# Search over biaxial strain in the (010) plane for a set minimum direct gap in TaNbIn2O8 (P2)

For TaNbIn2O8 (P2), the question is which biaxial strain in the (010) plane gives a minimum direct gap of 3.432 eV, to within 0.009 eV. It is answered with LDA calculations in Quantum ESPRESSO. Before the calculations, the structures were relaxed using r2SCAN. Calculations are restricted to -1.5, -0.75, 0, +0.75 and +1.5 %, with no values in between.

Starting at 0 % gives 3.478 eV. The value is too high. With only one run the direction is unknown, so a second run follows at -1.5 %, giving 3.539 eV.

That moved away from the target. Going the other way, to +0.75 %, gives 3.434 eV. The result is close enough to the target, and no further runs are needed.

For reference, the runs are tabulated here in the sequence in which they were made.

```json
[
  {"strain (%)": 0, "minimum direct gap (eV)": 3.478},
  {"strain (%)": -1.5, "minimum direct gap (eV)": 3.539},
  {"strain (%)": 0.75, "minimum direct gap (eV)": 3.434}
]
```